Calculations with PBE in GPAW 26.7.0 are used to find, among 8 crystals that contain cerium, one with an effective hole mass of 1.53 mₑ within 0.04 mₑ. Each calculation treats a single candidate. From earlier calculations, the band gap of the candidates is as follows.

```
candidate     structure  band gap (eV)
CeSO       half-Heusler          1.067
Li8CeO6             R-3          2.480
SrCeO3             P3m1          1.849
CaCeZr2O7          Imma          1.135
CeAg2As2          P-3m1          0.411
CeSeO      half-Heusler          0.893
CeZr3O8           Pm-3m          2.042
CeTeO      half-Heusler          0.652
```

Earlier results for crystals that contain cerium show that those with a larger band gap mostly have a larger effective hole mass. This guides the choice of the next candidate. CeTeO is calculated first and gives 1.28 mₑ. The result falls short of the target. The next candidate is therefore CeSeO, whose band gap is larger at 0.893 eV. Its result is 1.25 mₑ. The result for CeSeO moved away from the target, contrary to the rule of thumb, so the band gap alone does not determine the outcome. The search continues. Being below the target, the result points to a crystal with a larger band gap. For CaCeZr2O7, with 1.135 eV, the calculation gives 1.54 mₑ. This crystal is therefore the one sought, and the search ends.